To find which of 11 crystals of space group P1 reaches a minimum direct gap of 3.178 eV within 0.200 eV, the minimum direct gap is calculated for one candidate after another with HSE06@PBE in GPAW 26.7.0. The structures used here come from an earlier relaxation with PBEsol.

The table below lists the mean atomic mass already known for each candidate.

| candidate | mean atomic mass (u) |
|---|---|
| GePbSeS3 | 75.83 |
| BPO4 | 17.63 |
| SiGe2CN4O2 | 27.34 |
| ZrHf2Sn3N8 | 65.46 |
| HfSiCO6 | 34.95 |
| Ga6Sb2As3P | 76.47 |
| Ga3In2AsN4 | 56.98 |
| Mg4HfSi2SnN8 | 35.17 |
| ZnBe2Cd3O6 | 43.05 |
| ZnBe2Cd3Te6 | 98.85 |
| Zn4Si2GeSnN8 | 38.82 |

Trend from earlier results, limited to crystals of space group P1: higher mean atomic mass, mostly smaller minimum direct gap. Candidates are picked accordingly.

1. Starting with SiGe2CN4O2 gives a minimum direct gap of 5.506 eV.
2. To bring the value down, Ga3In2AsN4 is taken next, with a higher mean atomic mass of 56.98 u. It gives 1.123 eV.
3. From the last two points, a linear estimate points to a mean atomic mass of roughly 43.08 u. ZnBe2Cd3O6, with 43.05 u, is the nearest candidate left. Its result is 2.211 eV.
4. A linear estimate from the last two results gives a mean atomic mass of about 30.67 u. The closest remaining candidate is HfSiCO6 (34.95 u), which yields 6.795 eV.
5. Linear estimate: mean atomic mass about 41.34 u. Nearest remaining candidate: Zn4Si2GeSnN8, at 38.82 u. Result: 3.317 eV.

It matches the target of 3.178 eV. Search complete after five runs.